This search looks for the biaxial strain in the (0001) plane at which the volume per atom of ZrSiC2 (P3m1) equals 13.69 Å³, with a tolerance of 0.02 Å³. The calculations are done with MACE-MPA-0 in MACE 0.3.16. Results can be obtained at -1.5, -0.75, 0, +0.75 and +1.5 %, but not at intermediate settings.

A first calculation at 0 % yields 13.47 Å³.
The current result is too low, and stretching a crystal usually gives it more volume. This points to +1.5 % as the next setting. The run there gives 13.70 Å³.
This meets the tolerance. The search is complete.
Exactly 13.69 Å³ would correspond, by interpolation, to about +1.435 %.